I search for the biaxial strain in the (0001) plane that brings the volume per atom of PtBi2 (P31m) to 26.41 Å³ ± 0.06 Å³, calculating with r2SCAN in VASP 6.6.1. The settings I can compute are limited to -4.5, -3, -1.5 and 0 %.

My first run is at 0 %. It gives 26.81 Å³.

My current result is too high, and stretching a crystal usually gives it more volume. I therefore chose -3 % and obtained 26.29 Å³.

Runs at -3 % and 0 % enclose the target, so I go to -1.5 %. It gives 26.57 Å³.

I stop here without a hit. The target, 26.41 Å³, falls between the results for the adjacent settings -3 % and -1.5 %, and neither result is close enough. I record -3 % as the closest, with 26.29 Å³, and a linear estimate of about -2.4 % for the point where 26.41 Å³ would be reached.

Table of runs, in order of execution:

| strain (%) | volume per atom (Å³) |
|---|---|
| 0 | 26.81 |
| -3 | 26.29 |
| -1.5 | 26.57 |